We look for the biaxial strain in the (001) plane at which AlInAs2 (P-4m2) has a density of 4.745 g/cm³, within 0.010 g/cm³. The runs use PBEsol in VASP. The calculations are restricted to the settings -2.4, -1.2, 0, +1.2 and +2.4 %.

Starting at 0 % gives 4.769 g/cm³. The last result is too high, and stretching a crystal usually lowers its density. Accordingly, +1.2 % is tried next. It yields 4.719 g/cm³. No setting meets the tolerance. The target 4.745 g/cm³ lies between the results for 0 % and +1.2 %, which are neighbours, but neither result is close enough. The closest is 0 %, with 4.769 g/cm³. A straight line between the two results reaches the target at about +0.6 %.